We look for a crystal with a minimum direct gap of 1.300 eV, within 0.080 eV, among 8 crystals of space group C2/c that contain oxygen. Candidates are calculated one at a time with PBEsol, using VASP.

The following table gives the formation energy of the candidates, based on earlier calculations.

```
candidate  formation energy (eV/atom)
In2O3                          −1.442
ThTi2O6                        −3.437
CaSn2O5                        −2.030
Sr2TeO5                        −2.233
CaSi2O5                        −3.006
CaGe2O5                        −2.207
MgSi2SnO6                      −2.560
CaPb2O5                        −1.404
```

Since earlier results for crystals of space group C2/c that contain oxygen mostly pair a higher formation energy with a smaller minimum direct gap, the formation energy of each candidate serves as a guide to its minimum direct gap.

We start with ThTi2O6, which gives 3.340 eV. This is too high, so the next candidate has a higher formation energy: MgSi2SnO6, whose formation energy is −2.560 eV/atom. It gives 3.198 eV. The result is above the target. We therefore move to a crystal with a higher formation energy, namely In2O3 (−1.442 eV/atom), which gives 1.270 eV. That value is close enough to 1.300 eV, so this crystal is the one sought, found after three runs.